### Finding the share of Ti replaced by Hf that gives Ti4AlRu5 (P4/mmm) a chosen lattice parameter c

We look for the share of Ti replaced by Hf that gives Ti4AlRu5 (P4/mmm) a lattice parameter c of 15.3288 Å, to within 0.0090 Å. Each run is an HSE06 calculation in the unnamed plane-wave code. We may pick from 0, 5, 12.5 and 25 %. No other setting can be run.

We start at 12.5 %. The result is 15.2482 Å.

That is too low. One run does not show which way to go. So a second run follows at 25 %. It gives 15.3264 Å.

It meets the tolerance. In total the search took two runs.